Using Quantum ESPRESSO with vdW-DF3-opt2, candidates from 11 crystals of space group I4/mmm are calculated one by one until the mean nearest-neighbour distance matches 2.9004 Å within 0.0300 Å. Known in advance is the mean atomic mass of each candidate, as listed here:

| candidate | mean atomic mass (u) |
|---|---|
| InAuSn | 144 |
| Zn2AlCu5 | 59 |
| CoGe2 | 68 |
| AlCd2Cu5 | 71 |
| AlCu5Au2 | 92 |
| CuAuSn | 126 |
| AgAu3 | 175 |
| TaAl3 | 65 |
| Cd2SiO4 | 45 |
| Sr2WO4 | 60 |
| Sr2SiO4 | 38 |

Earlier results for crystals of space group I4/mmm show that those with a higher mean atomic mass mostly have a larger mean nearest-neighbour distance, and this guides the choice.

Starting with Cd2SiO4, the result is 1.9338 Å. Too low. A higher mean atomic mass is needed, so InAuSn (144 u) is next, giving 2.8606 Å. Since the result is too low, we pick a crystal with a higher mean atomic mass, namely AgAu3 (175 u), and get 2.9006 Å. This crystal matches the target of 2.9004 Å within the tolerance, so it is the one we were looking for.